This search looks for the pressure that gives Al3GaIn2N6 (P3m1) a volume per atom of 11.89 Å³. The tolerance is 0.03 Å³. Each run uses PBE in VASP. Only 0, 2.5, 5 and 10 GPa can be used. Other settings are not available for runs.

The opening run uses 0 GPa. It yields 12.55 Å³. So far the result is too high. Since pressure lowers the volume per atom, the search moves to 5 GPa. That run gives 12.19 Å³.

The last two runs define a straight line. It meets the target near 9.2 GPa. The run is made at 10 GPa, the nearest setting, and gives 11.87 Å³. That is close enough to 11.89 Å³. No further runs are needed.